At which biaxial strain in the (0001) plane does the volume per atom of Hf3Ru3BiAs2 (P3) reach 17.0 Å³, within 0.1 Å³? PBEsol calculations in VASP answer this. No setting other than 0, +1.5, +3 and +4.5 % can be run.

Starting point: +3 %, giving 17.5 Å³.

The value so far is too high. Since stretching a crystal usually gives it more volume, the next setting is 0 %, which gives 17.0 Å³. The result is close enough to 17.0 Å³, and the search ends here.